This brief records a search for the pressure that brings the Young's modulus of PbSe (rock salt) to 78.40 GPa, to within 1.00 GPa, using PBEsol as implemented in VASP 6.6.1. Results can be obtained at 0, 2, 4, 6 and 8 GPa. Intermediate or additional settings are not available.

The run at 0 GPa returns 76.56 GPa. An extreme setting was used for the first run, and the resulting value fell short of the target. The remaining settings all lie on one side of it. Of these, 4 GPa came next and gave 87.14 GPa. The results at 0 GPa and 4 GPa enclose the target. The next run, at 2 GPa, gives 81.55 GPa. Between 0 GPa and 2 GPa, two neighbouring settings, the result passes through the target of 78.40 GPa. Neither setting, however, gives a value within the tolerance, so the search finds no match. The nearest value is 76.56 GPa, obtained with 0 GPa. Interpolating linearly gives an estimate of about 0.7 GPa for the target.